A density of 5.467 g/cm³, within 0.010 g/cm³, is targeted for ScIn2Cu3O6 (C2/m) by varying the biaxial strain in the (001) plane. All runs were made in MACE 0.3.16 with MACE-MPA-0. Only a fixed set of settings can be used for the runs, namely -1.2, 0, +1.2 and +2.4 %.

Starting at +2.4 %, the result is 5.379 g/cm³. The value so far is too low. Since stretching a crystal usually lowers its density, the next run uses +1.2 %, which gives 5.466 g/cm³. The target of 5.467 g/cm³ is thus met within tolerance, and the search stops here.